### Looking through crystals that contain selenium for a given elastic constant C33

Goal: an elastic constant C33 of 117.4 GPa, within 4.0 GPa, among 11 crystals that contain selenium. The elastic constant C33 comes from MACE-MPA-0+D3(BJ) calculations in MACE, one candidate at a time. For each candidate, the table below lists the volume per atom from earlier calculations.

```
candidate    structure  volume per atom (Å³)
Zn5CdSe2S4        P3m1                 21.46
BeCdSeS           P3m1                 20.98
Zn3Cd2Se2S3        R3m                 22.97
Hf5SeS9           P3m1                 21.80
Sr3SeO2          P-3m1                 21.11
MnBi2Te2Se2       R-3m                 27.89
ZrTiSe2S2         P3m1                 21.58
TiSnSe2S2         P3m1                 22.27
InSe             P-6m2                 30.19
Cd4Hg2SeS5        P3m1                 26.16
In2SeS             R3m                 28.72
```

For crystals that contain selenium, earlier results suggest that a larger volume per atom mostly goes with a lower elastic constant C33, and the choice of candidates follows this.

Cd4Hg2SeS5 is calculated first and gives 81.9 GPa.

Below target. The next choice is Zn3Cd2Se2S3, with a smaller volume per atom of 22.97 Å³, giving 115.8 GPa.

This is the crystal that was looked for, so the search ends here.